One at a time, candidates from 10 crystals that contain sulfur are calculated with PET-MAD-S 1.6 in UPET 0.3.1 until one shows a bulk modulus of 18.2 GPa, within 2.0 GPa.

For each candidate the volume per atom is already known from earlier work of this kind and appears in the table that follows.

| candidate | structure | volume per atom (Å³) |
|---|---|---|
| Cs6ZnSnS6 | Cm | 36.694 |
| Ru2SnSeS2 | Pc | 17.902 |
| AlCuSeS | Pmm2 | 19.864 |
| MgZnCd4S6 | P3m1 | 23.936 |
| Mg6AlB3S12 | Pm | 18.976 |
| ZnCu2SnSe2S2 | C2 | 21.459 |
| Pb5Te4S | I4/mmm | 33.502 |
| AlInS3 | P6_3/mmc | 20.660 |
| Cd7Te5SeS | Cm | 32.679 |
| PtSnTe2S2 | Cm | 26.869 |

Among crystals that contain sulfur, a larger volume per atom has mostly gone together with a lower bulk modulus in earlier results, and the choice of candidates follows this trend. The search starts with AlInS3, which gives 85.6 GPa. Since the value is too high, Cs6ZnSnS6 is chosen next for its larger volume per atom of 36.694 Å³. It yields 17.5 GPa. It is thus the crystal that was looked for.